## Minimum direct gap across crystals with the cubic perovskite structure

This entry looks for a minimum direct gap of 4.46 eV, to within 0.07 eV, among 10 crystals with the cubic perovskite structure, calculating one candidate at a time with PBE in GPAW. The table below collects the mean nearest-neighbour distance of each candidate, known from previous calculations.

| candidate | mean nearest-neighbour distance (Å) |
|---|---|
| KCdCl3 | 2.838 |
| CsPbI3 | 3.468 |
| CsGeCl3 | 2.886 |
| HfGeO3 | 2.227 |
| RbGeBr3 | 3.013 |
| CsPbCl3 | 3.097 |
| CsPbF3 | 2.651 |
| ZrSnO3 | 2.254 |
| CsPbBr3 | 3.252 |
| CaSiO3 | 1.959 |

Earlier results for crystals with the cubic perovskite structure show that those with a larger mean nearest-neighbour distance mostly have a smaller minimum direct gap. This guides the choice among the candidates.

The search starts with RbGeBr3, whose minimum direct gap comes out at 0.65 eV.

The result lies below the target, so the search moves to a smaller mean nearest-neighbour distance. HfGeO3, at 2.227 Å, gives 1.87 eV.

Since this falls short, a candidate with a smaller mean nearest-neighbour distance is chosen: CaSiO3 (1.959 Å), which returns 4.42 eV.

This is the crystal we were looking for, so the search stops here.